### Screening crystals of two elements for a target band gap

This memo covers a search through 11 crystals of two elements for a band gap of 2.67 eV, with a tolerance of 0.20 eV. I run PBE calculations in PySCF 2.15.1 on one candidate at a time. The geometries come from an earlier relaxation with LDA. The mean atomic mass of each candidate is known in advance, as listed here.

```
candidate            mean atomic mass (u)
GeO2 (rutile)                       34.88
K2S (antifluorite)                  36.75
ZrN (NiAs type)                     52.62
InSb (wurtzite)                    118.29
La2O3 (P-3m1)                       65.16
SiC (zinc blende)                   20.05
CO2 (Fd-3m)                         14.67
K2O (antifluorite)                  31.40
GdSb (rock salt)                   139.50
CoAg (WC type)                      83.40
K2Se (antifluorite)                 52.39
```

Earlier results for crystals of two elements show that those with a higher mean atomic mass mostly have a smaller band gap. This relation guides the choice among the candidates. First run: CoAg, giving 0.00 eV. The value lies below the target, which points to a lower mean atomic mass. The next candidate is CO2, with 14.67 u, and it yields 4.29 eV. A straight line through the last two points gives a target mean atomic mass of roughly 40.62 u. Among those left, K2S is closest at 36.75 u, and its result is 2.72 eV. That is within tolerance of the target, so this is the crystal the search was for.